**KF (rock salt): the biaxial strain in the (001) plane required for a prescribed minimum direct gap**

We sought the biaxial strain in the (001) plane at which the minimum direct gap of KF (rock salt) reaches 6.16 eV, within 0.01 eV, using PBEsol+D3 calculations in GPAW 26.7.0. Runs can be carried out only at -1, 0, +1 and +2 %, with no intermediate settings.

The search starts at 0 % with a result of 6.26 eV. With the value above the target and only one point available, we added a run at -1 %, which yields 6.34 eV. The linear estimate based on the last two runs is about +1.2 %, and the closest setting that can be used, +1 %, gives 6.16 eV. Since this is within the tolerance, the search is complete after three runs.